Searching crystals of space group I4mm for a given volume per atom

Among 11 crystals of space group I4mm, we look for one with a volume per atom of 14.9 Å³ ± 0.8 Å³. Candidates are calculated one by one with PBEsol in the unnamed plane-wave code.

Known beforehand is the mean atomic mass of every candidate:

```
candidate,mean atomic mass (u)
Y2Bi3SbBr2O8,75.89
TaVS5,56.03
TiNbVN3,38.96
In4BiSb3,129.19
TaVO5,44.56
ZrHfAlN3,56.45
ZrTiVN3,38.68
Ca3ZrOsO7,42.81
Ti6TaNb5Al12,52.35
Fe2CoNi2,57.60
TaVSe5,89.54
```

For crystals of space group I4mm, a higher mean atomic mass has mostly gone with a larger volume per atom in earlier results, and the choice follows this. The first candidate is TaVO5. Its volume per atom comes out as 16.9 Å³. The result is above the target. A lower mean atomic mass is needed, so ZrTiVN3 (38.68 u) comes next and gives 10.0 Å³. The last two results give a linear estimate of about 42.86 u for the mean atomic mass. Among the rest, Ca3ZrOsO7 (42.81 u) is nearest. It gives 13.0 Å³. After three runs, the search ends without a match. The results so far and the rule that guided the search put the wanted mean atomic mass between 42.81 u and 44.56 u, but no untried candidate falls in that range. The closest result was that of Ca3ZrOsO7, at 13.0 Å³.